Which biaxial strain in the (001) plane gives the wanted density for Fe (bcc)

At which biaxial strain in the (001) plane does the density of Fe (bcc) equal 8.20 g/cm³, within 0.02 g/cm³? Calculations with PET-OMat-S in UPET 0.3.1 settle it. Settings are fixed in advance. They are -2, -1, 0, +1 and +2 %, and runs are possible at these only.

The first run is at +1 %. It gives 8.04 g/cm³. The value so far is too low. It is known that stretching a crystal usually lowers its density. The next setting is therefore 0 %. It gives 8.14 g/cm³. The last two runs define a straight line. It meets the target near -0.6 %. The run is made at -1 %, the nearest setting, and gives 8.24 g/cm³. No setting meets the target. Its value, 8.20 g/cm³, falls between the results for -1 % and 0 %. These two settings are neighbours. Both miss by more than the tolerance. -1 % comes closest, with 8.24 g/cm³. Linear interpolation puts the target at about -0.6 %.